### Search over biaxial strain in the (001) plane for a wanted maximum zone-centre phonon frequency without LO shift of Ge (diamond)

It was to be found at which biaxial strain in the (001) plane the maximum zone-centre phonon frequency without LO shift of Ge (diamond) comes to 277 cm⁻¹, within 1 cm⁻¹. For this, calculations were run with LDA in GPAW. Calculations are restricted to the settings 0, +1.2, +2.4 and +3.6 %, and no others can be run.

First, a run at 0 % was made, giving 295 cm⁻¹.

Since the first run already used an extreme setting and its value came out too high, the search could only continue in one direction. The next run was made at +2.4 %, which gave 282 cm⁻¹.

The last two runs, joined by a straight line, reach the target at about +3.3 %. The run at +3.6 %, the nearest available setting, gave 276 cm⁻¹.

With this result the target of 277 cm⁻¹ is reached within the tolerance, and the search was ended after three runs.

The table below gives every run mentioned above, in the sequence in which it was carried out.

| strain (%) | max. phonon at Γ, no LO shift (cm⁻¹) |
|---|---|
| 0 | 295 |
| 2.4 | 282 |
| 3.6 | 276 |